The aim is to find the biaxial strain in the (001) plane that brings the density of CoNiPd2Ge4 (Pm) to 9.02 g/cm³, within 0.01 g/cm³. We answer this with PBEsol in VASP. The available settings are limited to -1, 0, +1 and +2 %.

The search begins at +1 %, which gives 8.87 g/cm³.

We know that stretching a crystal usually lowers its density. As the present value is too low, the search continues with −1 % and obtains 9.03 g/cm³.

This satisfies the tolerance, and the search concludes.